Choice of biaxial strain in the (001) plane for a target volume per atom of MgF2 (rutile)

The volume per atom of MgF2 (rutile) should reach 10.99 Å³, within 0.02 Å³. The biaxial strain in the (001) plane needed for this is found by optB88-vdW calculations in SIESTA. Results can be obtained for -3, -2, -1 and 0 %, but not for intermediate or other settings.

We start at 0 % and obtain 11.27 Å³. As the value is too high and stretching a crystal usually gives it more volume, the next run uses -1 %. The result is 11.12 Å³. A straight line through the last two runs reaches the target at about -1.9 %. The nearest available setting, -2 %, gives 10.98 Å³. With the target of 10.99 Å³ met within tolerance, no further run is needed. The search took three runs.

The runs, listed in the order in which they were made:

```
strain (%),volume per atom (Å³)
0,11.27
-1,11.12
-2,10.98
```